The density of crystals of space group I4/mmm and the search for a target value

Sought: a crystal among 14 crystals of space group I4/mmm with a density of 5.316 g/cm³, to within 0.300 g/cm³. Calculations use PET-OMat-S in UPET, one candidate after another. Each candidate comes with a known mean atomic mass:

```
candidate   mean atomic mass (u)
ZnPb2Te2Se                135.66
YMn2Si2                    50.99
InNi3                      72.72
CeMn2Ge2                   79.05
BaCrSb2                   108.21
Hf4P4C                     94.43
YAu2                      160.95
La2Sb                     133.19
Ta2Mo                     152.62
AlAu2                     140.31
Zn5Te4S                    86.94
Co4NiSi10                  38.35
AlCo2Cu2                   54.39
Ba2ZnN2                    73.61
```

Earlier results for crystals of space group I4/mmm show that those with a higher mean atomic mass mostly have a higher density, and this guides the choice.

Zn5Te4S comes first. Its density is 5.982 g/cm³.

Since the value is too high, CeMn2Ge2 follows, with its lower mean atomic mass of 79.05 u. The result is 7.577 g/cm³.

CeMn2Ge2 goes the wrong way, which shows that mean atomic mass is not all that matters. The search continues from here. Since the value is too high, YMn2Si2 follows, with its lower mean atomic mass of 50.99 u. The result is 5.413 g/cm³.

It is therefore the crystal that was sought, and no further candidates need checking.